Which of 12 crystals that contain lanthanum has a Debye temperature of 165 K, within 10 K? The search answers this by calculating one candidate at a time with PBE in the unnamed plane-wave code.

For every candidate, the mean atomic mass is already known. It is given in the table below.

| candidate | mean atomic mass (u) |
|---|---|
| LaS (rock salt) | 85.5 |
| La4Zr3HfO14 (R-3m) | 56.0 |
| La4ZrHf3O14 (R-3m) | 63.9 |
| LaAl3Pd (I4mm) | 65.3 |
| KLaZr2O6 (P4/mmm) | 45.6 |
| LaZnSbS (P4/nmm) | 89.5 |
| La3In (Cu3Au type) | 132.9 |
| Ba2LaSbO6 (C2/m) | 63.1 |
| LaHS (P4/nmm) | 57.3 |
| KLaSn2O6 (Fm-3m) | 51.1 |
| LaSc2GaO6 (R3) | 39.5 |
| CaLaAl2O6 (Fm-3m) | 32.9 |

Within crystals that contain lanthanum, the Debye temperature is mostly lower where the mean atomic mass is higher. This rule from earlier results directs the search.

1. The first run is for CaLaAl2O6. It gives 652 K.
2. The value is above the target. The next candidate should have a higher mean atomic mass. La3In has 132.9 u, and it gives 170 K.

The result for La3In is 170 K. This meets the target.